Which of 11 crystals of the NiAs type has a lattice parameter a of 4.29 Å, within 0.06 Å, is determined with PBE in VASP 6.6.1, the lattice parameter a being calculated for one candidate at a time. The table below gives the mean atomic mass, which is known beforehand for each candidate.

| candidate | mean atomic mass (u) |
|---|---|
| ZrSi | 59.7 |
| CoRh | 80.9 |
| BP | 20.9 |
| CdS | 72.2 |
| SnBi | 163.8 |
| PdSe | 92.7 |
| AlN | 20.5 |
| MgS | 28.2 |
| CoTe | 93.3 |
| CrTe | 89.8 |
| FeAs | 65.4 |

Among crystals of the NiAs type, a larger lattice parameter a is mostly seen where the mean atomic mass is higher, according to earlier results. This guides the selection.

The search starts with ZrSi, giving 3.74 Å. Too low a value is obtained, so the search moves to a higher mean atomic mass. For CoTe, with 93.3 u, the result is 3.91 Å. As the value is too low, SnBi is calculated next, its mean atomic mass being higher at 163.8 u. The result is 4.40 Å. The search ends without a match. The mean atomic mass of the wanted crystal is placed between 93.3 u and 163.8 u by the results so far and by the rule that guided the search. None of the candidates not yet tried lies in that range. Closest was SnBi, at 4.40 Å.